## Choosing the strain along [111] under uniaxial stress that gives InP (zinc blende) a target mean nearest-neighbour distance

Using Quantum ESPRESSO 7.5 and PBEsol, we search for the strain along [111] under uniaxial stress at which InP (zinc blende) reaches a mean nearest-neighbour distance of 2.533 Å within 0.001 Å. Calculations are available only at the following settings: -1.5, -1, -0.5 and 0 %.

We begin at 0 % and obtain 2.543 Å. Physics tells us that stretching a crystal usually moves its atoms apart. With the current value too high, the search moves to -0.5 %, which gives 2.538 Å. Fitting a straight line to the last two results puts the target at roughly -1.00 %. Running at -1 %, the nearest setting, gives 2.533 Å. This is within the tolerance, so the search ends.